One candidate at a time, calculations with PBE0 in the unnamed code determine the band gap until one of 8 crystals that contain nitrogen gives 5.439 eV within 0.100 eV. The calculations use crystal structures relaxed beforehand with another method, LDA.

The following table lists the mean atomic mass of each candidate, which is already known.

```
candidate  structure  mean atomic mass (u)
GaAlN2          P3m1                    31
InAlN2          P3m1                    42
Y2ScAlN4        R-3m                    38
Y2ScInN4        R-3m                    49
ScAlN2          P3m1                    25
AlBN2           P3m1                    16
InN         wurtzite                    64
Y2ScGaN4        R-3m                    44
```

The search relies on a trend from earlier results for crystals that contain nitrogen: where the mean atomic mass is higher, the band gap is mostly smaller.

The first candidate is AlBN2. Its band gap is 6.215 eV. That is too high, so the next candidate has a higher mean atomic mass: ScAlN2, with a mean atomic mass of 25 u. It gives 5.418 eV. The crystal therefore fits the target, which ends the search.